**Crystals of space group F-43m screened by band gap**

Which of 14 crystals of space group F-43m has a band gap of 4.0 eV, within 0.2 eV? The band gap is calculated with HSE06 in VASP, one candidate at a time. The structures were relaxed with a different method, r2SCAN, before these calculations. The mean atomic mass of every candidate is known beforehand:

```
candidate    mean atomic mass (u)
NaScHfTiO6                  39.03
HfInIrRu                   146.65
TiAlIrRu                    92.03
CsRbAgBiCl6                 74.79
Li2AuSb                     83.15
In5AuSe8                   100.20
ReTeS                      115.29
ZnCr4CoO8                   32.88
Li2AgSb                     60.88
NaLaHfTiO6                  48.43
Mg4SiSnO8                   26.57
Zn4SiSnO8                   38.31
SrZrVPbO6                   53.30
CsRbAgAuCl6                 73.59
```

In crystals of space group F-43m, as earlier results show, the band gap mostly falls as the mean atomic mass rises: a higher mean atomic mass goes with a smaller band gap. This guides the search. First comes HfInIrRu, with a band gap of 0.0 eV. Too low. The search moves to a lower mean atomic mass and takes CsRbAgBiCl6 (74.79 u). Its result is 2.8 eV. A straight line through the last two results puts the target at a mean atomic mass of about 43.99 u. Of the remaining candidates, NaLaHfTiO6 comes nearest, with 48.43 u, and gives 3.9 eV. This crystal is the one that was looked for, and the search ends after three runs.